Which of 16 crystals that contain magnesium has a formation energy of -1.5845 eV/atom, within 0.0700 eV/atom? The formation energy is calculated with LDA in SIESTA 5.4.2, one candidate at a time.

For reference, the volume per atom of each candidate, known from previous calculations, is tabulated here.

\begin{tabular}{lrr}
\hline
candidate & structure & volume per atom (Å³) \\
\hline
Mg3Sb & Cu3Au type & 21.80 \\
Mg4AsCl5 & P-62m & 23.86 \\
SrMg2Bi2 & P-3m1 & 30.40 \\
MgPtSb & half-Heusler & 20.52 \\
MgSb2 & Amm2 & 25.54 \\
Mg7PbTe2Se6 & Amm2 & 28.79 \\
MgCdSn2O6 & R3 & 11.88 \\
MgCd6O7 & C2/m & 12.13 \\
MgZnSe2 & P-6m2 & 22.81 \\
RbMgHBr2 & Pmmm & 23.11 \\
Mg2ZnCdS3O & Pm & 19.24 \\
BaMg2Sb2 & P-3m1 & 30.91 \\
Mg4Te2SeS & P4mm & 22.27 \\
CaMgAsI & Pmm2 & 34.69 \\
Ca2MgPN & P4/mmm & 17.87 \\
Mg2ZnCdO4 & R-3m & 10.01 \\
\hline
\end{tabular}

The selection was guided by earlier results for crystals that contain magnesium, according to which those with a larger volume per atom mostly have a higher formation energy.

First run, SrMg2Bi2: formation energy -0.6711 eV/atom. Too high. Next is Mg2ZnCdS3O, whose volume per atom is smaller (19.24 Å³). Result: -1.3657 eV/atom. Linear estimate: volume per atom about 15.72 Å³. The closest remaining candidate is Ca2MgPN, at 17.87 Å³. Result: -1.2733 eV/atom. Contrary to expectation, Ca2MgPN lies further from the target. So the volume per atom alone does not decide the outcome, and the search goes on. To bring the value down, MgCd6O7 is calculated (volume per atom 12.13 Å³, smaller): -1.5714 eV/atom. This matches the target within the tolerance, and the search ends with this crystal.